The aim is to find the strain along [010] under uniaxial stress at which the volume per atom of Nb3V3GeSn (Pmm2) reaches 16.451 Å³, to within 0.005 Å³. This is answered with PET-OMat-S calculations in UPET 0.3.1. Runs may be carried out at -2.4, -1.6, -0.8 and 0 %, and at no other settings.

Starting at 0 % yields 16.488 Å³. The value so far is too high. Since stretching a crystal usually gives it more volume, the next setting lies on the side this indicates, and -1.6 % gives 16.429 Å³. A straight line through the last two runs reaches the target at about -1.00 %. The nearest available setting is -0.8 %, which gives 16.454 Å³. This falls within tolerance, so the search is complete after three runs.